Our aim was to identify, among 11 crystals of four elements, a crystal with a formation energy of -2.015 eV/atom to within 0.090 eV/atom. Each candidate's formation energy was calculated in turn with PBE in CP2K 2026.2. The table below gives the mean atomic mass of each candidate, which was known before the search began.

<table>
<tr><th>candidate</th><th>structure</th><th>mean atomic mass (u)</th></tr>
<tr><td>Al4NiPtRu2</td><td>Pm</td><td>70.5</td></tr>
<tr><td>Rb4MoSeS3</td><td>R3m</td><td>68.1</td></tr>
<tr><td>AlIn3Sb3As</td><td>Pmm2</td><td>101.5</td></tr>
<tr><td>CdHgSeS</td><td>P3m1</td><td>106.0</td></tr>
<tr><td>Sc4GaIn2N7</td><td>Imm2</td><td>41.2</td></tr>
<tr><td>K3Cr2AgO8</td><td>P-3m1</td><td>32.7</td></tr>
<tr><td>Hf2TiCrN4</td><td>P2/m</td><td>64.1</td></tr>
<tr><td>Ba2HfPbO6</td><td>Fm-3m</td><td>75.6</td></tr>
<tr><td>KLuTeS</td><td>R3m</td><td>93.4</td></tr>
<tr><td>Zr2HfSnO8</td><td>C222</td><td>50.6</td></tr>
<tr><td>Mg3Zn4CdTe8</td><td>Pm</td><td>91.7</td></tr>
</table>

The selection was guided by the trend seen earlier for crystals of four elements, in which a higher mean atomic mass mostly comes with a higher formation energy.

1. For Mg3Zn4CdTe8, the first candidate, the formation energy turned out to be -0.594 eV/atom.
2. This is too high, so we turned next to a crystal with a lower mean atomic mass, namely Zr2HfSnO8, whose mean atomic mass is 50.6 u. It gave -2.929 eV/atom.
3. A straight line through the last two results puts the target at a mean atomic mass of about 66.7 u. Of the remaining candidates, Rb4MoSeS3 comes nearest with 68.1 u, and it gave -0.875 eV/atom.
4. The last two results, joined by a straight line, suggest a mean atomic mass of about 58.4 u. The nearest remaining candidate is Hf2TiCrN4 (64.1 u), for which we found -1.499 eV/atom.

Taken together, the results so far and the rule that guided the search place the wanted crystal at a mean atomic mass between 50.6 u and 64.1 u, yet none of the untried candidates falls in that range, so the search ends here without a match. The closest result was that of Hf2TiCrN4, at -1.499 eV/atom.